Among 11 crystals that contain tin, one is sought whose minimum direct gap equals 2.19 eV, to within 0.10 eV. Candidates are calculated one after another with LAK, using VASP. Prior to these calculations, the structures were relaxed with PBEsol.

The mean atomic mass of each candidate is already known and is listed in the following table.

| candidate | structure | mean atomic mass (u) |
|---|---|---|
| Si2GeSnO8 | Cmmm | 31 |
| Si2Sn | Cm | 58 |
| GeSn3O8 | C2/m | 46 |
| Si7Ge2Sn | R3m | 46 |
| GeSnTe2 | Cm | 112 |
| SnO2 | C222_1 | 50 |
| ZrHfSn2O6 | Fm-3m | 60 |
| ZnSnO3 | R32 | 46 |
| SrSc2SnO6 | R32 | 39 |
| Si6GeSnO16 | C2 | 26 |
| Si5Ge6Sn | C2 | 58 |

Earlier results for crystals that contain tin show that those with a higher mean atomic mass mostly have a smaller minimum direct gap, and this tendency guides the choice of candidates.

For Si2GeSnO8, the first candidate, the minimum direct gap is found to be 3.65 eV. The value lies above the target. The next candidate is therefore Si2Sn, with a higher mean atomic mass of 58 u, and its calculation yields 0.48 eV. Because this value is below the target, the next calculation concerns SrSc2SnO6, whose mean atomic mass is lower, at 39 u. It returns 2.11 eV. The result matches the target of 2.19 eV, so this crystal is the one sought, found after three runs.